# Search over pressure for a target volume per atom of Mg3SbP (P3m1)

The aim was to find the pressure that brings the volume per atom of Mg3SbP (P3m1) to 22.129 Å³, within 0.100 Å³. I calculated it with PET-MAD-S 1.6+D3(BJ) in UPET 0.3.1. Only the settings 0, 2, 4 and 6 GPa are open to calculation here.

At 2 GPa, the first run gives 21.387 Å³.

The current value is too low. From physics, pressure lowers the volume per atom. The next setting is therefore 0 GPa, and there the value is 22.151 Å³. I accepted this value, since it lies within the tolerance, and made no further runs.